## Step by step: reaching a chosen volume per atom in HfMo2N3 (C2/m) by changing the strain along [010] under uniaxial stress

Our question is simple to state: what strain along [010] under uniaxial stress brings the volume per atom of HfMo2N3 (C2/m) to 10.75 Å³, to within 0.01 Å³? Calculations with PET-OMat-S in UPET 0.3.1 will tell us. Runs are available at -1.6, -0.8, 0, +0.8 and +1.6 % and at no other settings.

Our starting point is 0 %, which gives 10.71 Å³. It helps to recall that stretching a crystal usually gives it more volume. With the value too low, this points us toward +1.6 %, which gives 10.80 Å³. From a linear estimate through the last two runs we get about +0.71 %, so we run at the nearest available setting, +0.8 %. It gives 10.75 Å³. This result is close enough to the target, so the search stops after three runs.